# Target ionisation energy among films with (11-20) faces

Target: ionisation energy of 6.1 eV (tolerance 0.1 eV). Candidates: 10 films with (11-20) faces. Method: HSE06@PBE, GPAW, one candidate per run. Crystal structures were relaxed with PBE before these calculations.

Earlier calculations give the following band gap for each candidate.

| candidate | crystal structure | film | band gap (eV) |
|---|---|---|---|
| Al2CO(11-20) | P-6m2 | 8.7 Å | 3.185 |
| SrCaBr4(11-20) | R-3m | 10.4 Å | 4.811 |
| PbSb2O6(11-20) | P-31m | 5.4 Å | 3.943 |
| CaBe2CS(11-20) | P3m1 | 5.1 Å | 2.051 |
| KNaCl2(11-20) | R-3m | 8.5 Å | 5.649 |
| InAlN2(11-20) | P3m1 | 8.3 Å | 1.976 |
| ZnCdHgS3(11-20) | P3m1 | 4.1 Å | 2.842 |
| MgZnCdTe3(11-20) | P3m1 | 9.1 Å | 2.474 |
| ZnS(11-20) | P6_3mc | 7.7 Å | 3.691 |
| AlGaInN3(11-20) | P3m1 | 8.2 Å | 1.875 |

Trend used for selection, valid for films with (11-20) faces: a larger band gap usually goes with a higher ionisation energy, according to earlier results.

The search starts with SrCaBr4(11-20), which gives 6.8 eV.

This is too high, so a crystal with a smaller band gap is next: PbSb2O6(11-20), with 3.943 eV. It gives 8.1 eV.

With PbSb2O6(11-20), the search moved away from the target, showing that band gap is not all that counts. Since the value is above the target, AlGaInN3(11-20) is chosen for its smaller band gap (1.875 eV). Result: 6.1 eV.

Search complete: this crystal meets 6.1 eV.